The task is to find the biaxial strain in the (0001) plane at which InGaZnO4 (R3m) has a density of 6.456 g/cm³, to within 0.010 g/cm³. The calculations use PBEsol in Quantum ESPRESSO. Only the following settings are available for runs: -3, -2, -1 and 0 %.

We begin at 0 % and obtain 6.391 g/cm³. Because stretching a crystal usually lowers its density, a result that is too low points toward -2 %. Running at -2 %, we obtain 6.530 g/cm³. From a straight line through the last two points we estimate -0.9 %. The closest setting available is -1 %, giving 6.459 g/cm³. This result is close enough to the target of 6.456 g/cm³, and we stop here after three runs.